**Matching a wanted maximum gap near the Fermi level within tungsten-doped crystals**

Which of 14 tungsten-doped crystals has a maximum gap near the Fermi level of 5.5 eV, within 0.2 eV? The maximum gap near the Fermi level is calculated for one candidate at a time with HSE06 in the unnamed plane-wave code.

The following table gives the distance to the site's neighbours of the candidates, as obtained in earlier calculations.

<table>
<tr><th>candidate</th><th>crystal structure</th><th>defect</th><th>mean distance to neighbours (Å)</th></tr>
<tr><td>TiO2</td><td>Pnma</td><td>W-doped, cell of 24 atoms</td><td>2.005</td></tr>
<tr><td>ZnS</td><td>P6_3mc</td><td>W-doped, cell of 32 atoms</td><td>2.345</td></tr>
<tr><td>SiN2</td><td>Pa-3</td><td>W-doped, cell of 48 atoms</td><td>2.033</td></tr>
<tr><td>ZrO2</td><td>P2_1/c</td><td>W-doped, cell of 24 atoms</td><td>2.106</td></tr>
<tr><td>Cu2ZnSnS4</td><td>I-42m</td><td>W-doped, cell of 40 atoms</td><td>2.310</td></tr>
<tr><td>CaF2</td><td>fluorite</td><td>W-doped, cell of 24 atoms</td><td>2.421</td></tr>
<tr><td>Si2N2O</td><td>Cmc2_1</td><td>W-doped, cell of 60 atoms</td><td>1.939</td></tr>
<tr><td>HfSiO4</td><td>I4_1/amd</td><td>W-doped, cell of 48 atoms</td><td>1.866</td></tr>
<tr><td>BaMoO4</td><td>I4_1/a</td><td>W-doped, cell of 24 atoms</td><td>1.775</td></tr>
<tr><td>Cu2ZnSnSe4</td><td>I-4</td><td>W-doped, cell of 40 atoms</td><td>2.436</td></tr>
<tr><td>MgMoO4</td><td>C2/m</td><td>W-doped, cell of 24 atoms</td><td>1.770</td></tr>
<tr><td>Sr2TiO4</td><td>I4/mmm</td><td>W-doped, cell of 63 atoms</td><td>1.956</td></tr>
<tr><td>LaVO4</td><td>P2_1/c</td><td>W-doped, cell of 24 atoms</td><td>1.796</td></tr>
<tr><td>ScV2AgO7</td><td>C2</td><td>W-doped, cell of 33 atoms</td><td>1.788</td></tr>
</table>

Among tungsten-doped crystals, a larger distance to the site's neighbours has mostly gone with a smaller maximum gap near the Fermi level in earlier results. This trend guides the choice of candidates.

The search begins with W-doped Cu2ZnSnS4, which gives 1.0 eV. Since the value is too low, a candidate with a smaller distance to the site's neighbours is chosen next. This is W-doped MgMoO4, whose distance to the site's neighbours is 1.770 Å, and its result is 5.4 eV. This value matches 5.5 eV within the tolerance, so this crystal is the one that was looked for.